The aim is to find the biaxial strain in the (001) plane at which the minimum direct gap of BaZrHfPbO6 (Pmmm) equals 3.3 eV to within 0.1 eV. Calculations were performed with PBEsol in Quantum ESPRESSO. The computed settings are restricted to -1.5, 0, +1.5 and +3 %.

The search starts at 0 %, with a result of 3.6 eV. Too high. With only one run, the direction is unknown, so +1.5 % was tried next. The result is 3.5 eV. The previous change moved the value toward the target without reaching it. Continuing in the same direction, the run at +3 % gives 3.3 eV. The deviation from the target of 3.3 eV is within the tolerance, and the search ends after three runs.